Determination of the strain along [100] under uniaxial stress at which SiO2 (C2/c) attains a specified volume per atom

The strain along [100] under uniaxial stress at which the volume per atom of SiO2 (C2/c) reaches 14.504 Å³, within 0.010 Å³, is sought. It is determined by calculations with r2SCAN in VASP. Only the settings -2.25, -1.5, -0.75 and 0 % can be used for runs.

The first run, at 0 %, gives 14.433 Å³. The first run was made at an extreme of the available settings, and the value obtained was too low. Only the settings on one side therefore remain, and -1.5 % is taken next. It gives 14.464 Å³. The result moved toward the target without reaching it. Continuing to -2.25 % gives 14.527 Å³. A setting that meets the tolerance is not found. The target, 14.504 Å³, is bracketed by the results for the neighbouring settings -2.25 % and -1.5 %. The closer of these is -2.25 %, which gives 14.527 Å³. An estimate of about -1.98 % for the setting that would reach the target is obtained by linear interpolation.